Here the biaxial strain in the (0001) plane serves as the setting to be tuned. The goal is a mean nearest-neighbour distance of 1.8982 Å for MgGeN2 (P3m1), within 0.0020 Å, as calculated with PBEsol in Quantum ESPRESSO. The calculations are available only at the following settings: -3, -1.5, 0, +1.5 and +3 %.

Starting at 0 %, the calculation returns 1.8755 Å. It is known that stretching a crystal usually moves its atoms apart. With the current value too low, this fixes the side on which the next setting lies. The run at +1.5 % gave 1.8866 Å. The last two runs suggest, by a linear estimate, a setting of about +3.1 %. The closest available one is +3 %. It gives 1.8981 Å. The target was 1.8982 Å, and this result lies within the tolerance. The search therefore ends.